This section traces a search for the pressure at which the minimum optical phonon frequency of HgF2 (fluorite) equals 195 cm⁻¹, within 3 cm⁻¹, based on PBEsol calculations performed in VASP 6.6.1. No settings other than 0, 2.5, 5 and 10 GPa were considered in the runs.

The first run, at 5 GPa, gives 221 cm⁻¹. This is too high, and a single run does not show which way to go, so a second run is made at 10 GPa. It gives 244 cm⁻¹. A straight line through the last two runs reaches the target at about -0.7 GPa. The nearest available setting is 0 GPa, which gives 193 cm⁻¹. The value falls within the tolerance, and the search stops here, having used three runs.